### Density of GaCuSe2 (I-42d) as a function of share of Se replaced by S

Problem: at which share of Se replaced by S does the density of GaCuSe2 (I-42d) reach 5.48 g/cm³, within 0.05 g/cm³? Calculations with PBEsol in the unnamed code answer this. The set of settings for which results can be obtained is limited to 0, 25, 50, 75 and 100 %.

First run: 0 %, result 5.63 g/cm³. The first run, made at the end of the available range, gave too high a value. This leaves the settings on one side only. Of these, 50 % is next, and it yields 5.12 g/cm³. From the last two runs, a straight line puts the target near 15 %. Taking the closest setting, 25 %, gives 5.39 g/cm³. Between 0 % and 25 % there is no further setting, and the target 5.48 g/cm³ falls between their results. Neither is within the tolerance. The best available setting is 25 %, which gives 5.39 g/cm³. Interpolating linearly gives an estimate of about 16 %.